### Volume per atom of VReTe2S2 (P-6m2) as a function of biaxial strain in the (0001) plane

The target is a volume per atom of 18.324 Å³ for VReTe2S2 (P-6m2), within 0.040 Å³. To find the biaxial strain in the (0001) plane that gives it, runs with PBE+D3(BJ) in GPAW were made. Calculations can only be run at -1.5, -0.75, 0, +0.75 and +1.5 %.

At 0 %, the first run gives 18.735 Å³. Because stretching a crystal usually gives it more volume, a value that is too high calls for a move toward -0.75 %. The run there gives 18.524 Å³.

From a linear estimate through the last two runs, the target lies at about -1.46 %. The closest setting, -1.5 %, gives 18.314 Å³. This lies within the tolerance, and the search ends here.

In the table that follows, each run is given in the order in which it was performed.

```
strain (%)  volume per atom (Å³)
0                         18.735
-0.75                     18.524
-1.5                      18.314
```